## Picking out one of the crystals of space group P3m1 that contain arsenic by its volume per atom

Here we have 12 crystals of space group P3m1 that contain arsenic, and we want the one whose volume per atom is 21.9 Å³, within 0.5 Å³. We'll compute volume per atom candidate by candidate with SevenNet-l3i5 in SevenNet.

For guidance, this is the known mean atomic mass of each candidate:

```
candidate,mean atomic mass (u)
Ga3AsPN,54.8
Ga6SbAs5,76.2
Li2AlGa2As,42.5
GaInBAs3,70.0
Al2InSb2As,81.2
Ga2InSb2As,95.5
In3AsPN,77.4
GaInSbAs,95.3
AlGa3In2As6,76.3
In3As2P,87.5
Al3SbAs2,58.8
AlB2As3,45.6
```

Earlier results for crystals of space group P3m1 that contain arsenic show that those with a higher mean atomic mass mostly have a larger volume per atom. We can use that to guide the choice.

First up is In3AsPN: 23.6 Å³. Since the result is above the target, we pick GaInBAs3 with its lower mean atomic mass of 70.0 u. That gives 22.0 Å³. That's within the tolerance of the target, so we have found our crystal.